Calculations with PET-MAD-S 1.6 in UPET 0.3.1 are used to find, among 10 crystals of space group P6_3mc, a crystal whose Young's modulus equals 65.3 GPa to within 7.0 GPa. Only one candidate is calculated at a time. Values of mean nearest-neighbour distance from earlier calculations are given below for all candidates.

| candidate | mean nearest-neighbour distance (Å) |
|---|---|
| NaZnP | 2.500 |
| NaCdP | 2.652 |
| BeAgSb | 2.475 |
| KNaAu4 | 2.962 |
| Ge3Pb | 2.549 |
| Ti2WSiC2 | 2.201 |
| NaHgP | 2.645 |
| SnC | 2.184 |
| KSnBi | 3.207 |
| CsSnAs | 3.023 |

Candidates were chosen with reference to earlier results for crystals of space group P6_3mc, which show that a larger mean nearest-neighbour distance mostly goes with a lower Young's modulus. The calculation for CsSnAs, chosen as the first candidate, gives 35.7 GPa. Since the value is too low, the search moves to a smaller mean nearest-neighbour distance. For KNaAu4, with 2.962 Å, 66.5 GPa is obtained. This is within the tolerance of the target, 65.3 GPa, and this crystal is therefore identified as the one sought. The search ended after two runs.